The target for Mn3TeO6 (R-3) is a volume per atom of 12.276 Å³, within 0.020 Å³. The setting to find is the biaxial strain in the (0001) plane, and PBE calculations in VASP are used for it. The choice is limited to -2, -1, 0, +1 and +2 %. Settings in between can't be run.

The first run, at +1 %, gives 12.624 Å³. The value so far is too high. Since stretching a crystal usually gives it more volume, the next setting to try is 0 %. It gives 12.511 Å³. The last two runs, joined by a straight line, point to about −2.1 %. So the next run is at −2 %, the nearest setting available, and it gives 12.278 Å³. That is within the tolerance, so the search stops here.